The aim was to find which of 14 crystals that contain antimony had a formation energy of -1.96 eV/atom, within 0.08 eV/atom. The formation energy was calculated with SevenNet-l3i5 in SevenNet for one candidate at a time. The following table gives the mean atomic mass of each candidate, which was known before the search began.

```
candidate         structure  mean atomic mass (u)
NbSbO5                   Cc                    42
B3SbO6                   C2                    25
Al3SbAs2               P3m1                    59
Na2Pb6BiSbO12           R-3                    82
AlGa6Sb7                 R3                    93
SbF3                  Fm-3m                    45
AlGa4SbAsP3              Cm                    60
CuPtSb         half-Heusler                   127
GaBSbAs                 R3m                    69
BaCd2BiSb              P3m1                   139
LaSb3O9              C222_1                    50
GaSbO4               P3_121                    43
NiCu2Sb             Heusler                    77
MnNiSb2               P-3m1                    89
```

In earlier results for crystals that contain antimony, crystals whose mean atomic mass was higher mostly also had a higher formation energy. Candidates were chosen with this in mind. The search began with BaCd2BiSb, which gave a formation energy of -0.50 eV/atom. As the value exceeded the target, the next candidate was Na2Pb6BiSbO12, whose mean atomic mass was lower at 82 u. The result was -1.19 eV/atom. To lower the result, a candidate with a lower mean atomic mass was selected, namely LaSb3O9 (50 u). It gave -1.54 eV/atom. The value lay above the target, so the search moved to a lower mean atomic mass. For B3SbO6, with 25 u, the calculation gave -2.15 eV/atom. A linear estimate based on the last two results gave a mean atomic mass of about 33 u. The candidate NbSbO5, with 42 u, was closest and resulted in -1.90 eV/atom. With this result the search was complete, as the crystal met the target.